## Search among crystals with the cubic perovskite structure for a target minimum direct gap

This search runs through 10 crystals with the cubic perovskite structure one at a time, calculating the minimum direct gap with PBEsol in FLEUR, until one gives 1.6 eV within 0.1 eV. All calculations start from structures relaxed earlier with r2SCAN. The candidates and their known mean atomic masses:

| candidate | mean atomic mass (u) |
|---|---|
| KPbBr3 | 97.20 |
| RbGeI3 | 107.76 |
| YAlO3 | 32.78 |
| KCdF3 | 41.70 |
| LaAlO3 | 42.78 |
| HfSnO3 | 69.04 |
| KMgF3 | 24.08 |
| KTaO3 | 53.61 |
| CaZrO3 | 35.86 |
| ScAlO3 | 23.99 |

Among crystals with the cubic perovskite structure, a higher mean atomic mass has mostly gone with a smaller minimum direct gap in earlier results. The search uses this as a guide.

The first candidate is KTaO3. Its minimum direct gap comes out as 2.7 eV. This is too high, so the next candidate has a higher mean atomic mass: HfSnO3, with 69.04 u. It gives 1.7 eV. The search ends with this crystal.